We search among 14 crystals of two elements for one with a Debye temperature of 496.4 K. A difference of 20.0 K is allowed. Each candidate is calculated in turn with PBEsol in VASP. Earlier calculations give the volume per atom of each candidate. The table below lists them.

| candidate | volume per atom (Å³) |
|---|---|
| CoIr3 (Cu3Au type) | 13.2 |
| Al2Cd (Immm) | 18.3 |
| Mg2Sn (antifluorite) | 25.5 |
| ZrNb2 (cubic Laves) | 19.5 |
| CeS (rock salt) | 21.9 |
| VPt (Pmma) | 13.8 |
| Gd2O3 (P-3m1) | 13.9 |
| RbH (rock salt) | 26.0 |
| Fe3Cu (Cu3Au type) | 10.9 |
| ZrHg3 (Cu3Au type) | 20.9 |
| Bi3Sb (Pm) | 33.5 |
| TiO2 (Pbcn) | 10.2 |
| MgAg2 (cubic Laves) | 18.8 |
| WO3 (ReO3 type) | 13.8 |

Among crystals of two elements, a larger volume per atom mostly goes with a lower Debye temperature. Earlier results show this. It guides our choice. The first candidate is Al2Cd. Its Debye temperature comes out as 222.7 K. This lies below the target. So we move to a smaller volume per atom. TiO2 has 10.2 Å³ and gives 693.8 K. This is too high. So we pick a crystal with a larger volume per atom: Gd2O3, with 13.9 Å³. It gives 330.4 K. Linear estimate puts the volume per atom at about 12.2 Å³, so CoIr3 (13.2 Å³) is next. It gives 456.3 K. The value is below the target. Next comes Fe3Cu, whose volume per atom is smaller at 10.9 Å³. The result is 462.6 K. No crystal was found. The wanted volume per atom lies between 10.2 Å³ and 10.9 Å³, judging by the results and the rule that guided the search. The untried candidates all fall outside this range. The closest was Fe3Cu, with 462.6 K.